Adjusting the Fermi velocity of TiW (Cmmm) by biaxial strain in the (010) plane

This section describes a search for the biaxial strain in the (010) plane that brings the Fermi velocity of TiW (Cmmm) to 3.92 ×10⁵ m/s, within 0.01 ×10⁵ m/s. All runs use vdW-DF-cx in VASP. The geometries were taken from an earlier relaxation carried out with PBE. Runs can be carried out at 0, +1, +2 and +3 % only.

At 0 %, the starting point, the calculation returns 3.99 ×10⁵ m/s.

At the extreme setting used first, the computed value is too high. The remaining settings lie on a single side, and +1 % is taken next. It gives 3.92 ×10⁵ m/s.

The result matches the target within the tolerance, and the workflow stops after two runs.